I went looking among 11 films with (11-20) faces for one with a surface energy of 0.602 J/m² (tolerance 0.070 J/m²), running Quantum ESPRESSO 7.5 with PBE on one candidate after another. From earlier calculations, the mean nearest-neighbour distance of each candidate is already known:

```json
[
  {"candidate": "CaHfO2F2(11-20)", "crystal structure": "R3m", "film": "3.7 Å", "mean nearest-neighbour distance (Å)": 2.062},
  {"candidate": "Si3C(11-20)", "crystal structure": "R3m", "film": "3.4 Å", "mean nearest-neighbour distance (Å)": 1.915},
  {"candidate": "LiNbO2(11-20)", "crystal structure": "P6_3/mmc", "film": "5.8 Å", "mean nearest-neighbour distance (Å)": 1.974},
  {"candidate": "Cs2O(11-20)", "crystal structure": "R-3m", "film": "8.5 Å", "mean nearest-neighbour distance (Å)": 2.659},
  {"candidate": "InGaZnO4(11-20)", "crystal structure": "R3m", "film": "6.7 Å", "mean nearest-neighbour distance (Å)": 1.959},
  {"candidate": "Bi(11-20)", "crystal structure": "R-3m", "film": "9.2 Å", "mean nearest-neighbour distance (Å)": 3.066},
  {"candidate": "TiTaAlC(11-20)", "crystal structure": "R3m", "film": "4.6 Å", "mean nearest-neighbour distance (Å)": 2.243},
  {"candidate": "PtTeSe(11-20)", "crystal structure": "P-3m1", "film": "7.8 Å", "mean nearest-neighbour distance (Å)": 2.562},
  {"candidate": "Ga5As3P2(11-20)", "crystal structure": "R3m", "film": "8.0 Å", "mean nearest-neighbour distance (Å)": 2.413},
  {"candidate": "CaSi2(11-20)", "crystal structure": "CdI2 type", "film": "5.8 Å", "mean nearest-neighbour distance (Å)": 2.666},
  {"candidate": "Na2TaNbO6(11-20)", "crystal structure": "R-3", "film": "11.1 Å", "mean nearest-neighbour distance (Å)": 1.978}
]
```

I chose with one rule in mind: for films with (11-20) faces, earlier results show the mean nearest-neighbour distance and the surface energy mostly move in opposite directions, so a larger mean nearest-neighbour distance points to a lower surface energy.

The first candidate was InGaZnO4(11-20). Its surface energy is 0.929 J/m². That was too high. I tried CaHfO2F2(11-20) next, with a mean nearest-neighbour distance of 2.062 Å, which is larger, and found 0.606 J/m². So this is the crystal I was looking for, and I stopped after two runs.